Which of the 9 crystals with the antifluorite structure has a Fermi velocity of 11.052 ×10⁵ m/s, give or take 0.400 ×10⁵ m/s? I checked one candidate at a time with AM05 calculations in SIESTA. For each candidate, the volume per atom is known from previous calculations:

```
candidate  volume per atom (Å³)
Al2W                      18.48
V2Ni                      13.92
In2Ni                     19.23
Al2Cu                     15.73
In2Cu                     20.64
Al2Pt                     17.19
In2Au                     23.35
In2Ag                     23.84
Al2Au                     18.12
```

Earlier results for crystals with the antifluorite structure show that those with a larger volume per atom mostly have a higher Fermi velocity as well, so I used that to guide the choice.

1. Starting with Al2Pt, I got a Fermi velocity of 9.995 ×10⁵ m/s.
2. That is too low, so the next candidate needed a larger volume per atom: Al2Au, with 18.12 Å³. It gave 11.083 ×10⁵ m/s.

That matches the target of 11.052 ×10⁵ m/s, so the search among the crystals ended here after two runs.